Calculations with r2SCAN in VASP 6.6.1 are made for one candidate at a time, to find which of 12 crystals that contain aluminium has an effective electron mass of 0.835 mₑ within 0.030 mₑ.

The table below lists the band gap of the candidates as known from earlier calculations.

```
candidate              band gap (eV)
ZrHfAl4O10 (Amm2)              5.407
AlIn2N3 (I-4m2)                0.867
ScAl3Ga4N8 (Pm)                3.197
AlGaIn6Se8 (Amm2)              0.638
Al5P4N (Imm2)                  0.889
Al2InP2N (Pm)                  0.512
Y2Sc2AlInN6 (P2/m)             1.175
AlIn3Ag4Se8 (C2)               0.669
AlI3O9 (P6_3)                  3.956
Al2AsP (R3m)                   1.721
Al3Ga2In3N8 (Pm)               1.550
BaMg3Nb2Al2O12 (I4mm)          1.288
```

It is known from earlier results for crystals that contain aluminium that the effective electron mass is mostly larger when the band gap is larger. The search is directed accordingly.

Y2Sc2AlInN6 is calculated first and yields 0.411 mₑ. As the value is too low, ScAl3Ga4N8 is calculated next, its band gap being larger at 3.197 eV. The result is 0.259 mₑ. The value obtained for ScAl3Ga4N8 does not follow the expected tendency and moves away from the target. The band gap alone is thus not decisive, and the search proceeds. As the value is too low, ZrHfAl4O10 is calculated next, its band gap being larger at 5.407 eV. The result is 1.624 mₑ. From a linear estimate through the last two results, the target corresponds to a band gap of about 4.130 eV. The closest remaining candidate is AlI3O9, with 3.956 eV, which yields 0.828 mₑ. A value of 0.828 mₑ is obtained for AlI3O9, which meets the target. In total, four runs were made.